To see where the longitudinal speed of sound of CdTe (zinc blende) comes to 3.06 km/s within 0.02 km/s, I varied the share of Te replaced by Se and calculated each case with PBE in SIESTA. I can't choose the setting freely. The runs can be done at 0, 25, 50, 75 and 100 % and at no other values.

The first calculation was at 75 %. It came out at 3.39 km/s.

The value was above the target. Since a single run doesn't show the direction, I made a second one at 50 %, which gave 3.24 km/s.

Following a straight line through the last two results, I expected the target near 20 %. So I tried 25 %, the nearest setting, and got 3.10 km/s.

Still not far enough, so I pushed on to 0 %, which gave 3.05 km/s.

Close enough to the target, so I stopped here.

From an interpolation between the runs, I'd put the point of exactly 3.06 km/s at roughly 5.0 %.

Here is the full list of runs, in the order I ran them.

```
share replaced (%)  longitudinal speed of sound (km/s)
75                                                3.39
50                                                3.24
25                                                3.10
0                                                 3.05
```